Density of ScTaO4 (I-4m2) against strain along [100] under uniaxial stress, aiming for a target value

This search looks for the strain along [100] under uniaxial stress giving ScTaO4 (I-4m2) a density of 6.083 g/cm³, with a tolerance of 0.006 g/cm³. Each run is a PBEsol calculation in VASP. For reference, the available settings are -3, -1.5, 0, +1.5 and +3 %, and no others.

First run at -3 %: 6.166 g/cm³. Current result too high. Physically, stretching a crystal usually lowers its density. That points towards -1.5 %, which returns 6.144 g/cm³. Drawing a straight line through the last two points puts the target near +2.7 %. We run the nearest available setting, +3 %, and get 6.047 g/cm³. By a linear estimate the target sits at about +1.3 %, so the next run is at the nearest available setting, +1.5 %. Result: 6.085 g/cm³. Inside the tolerance, so no further runs are needed. Four runs in all.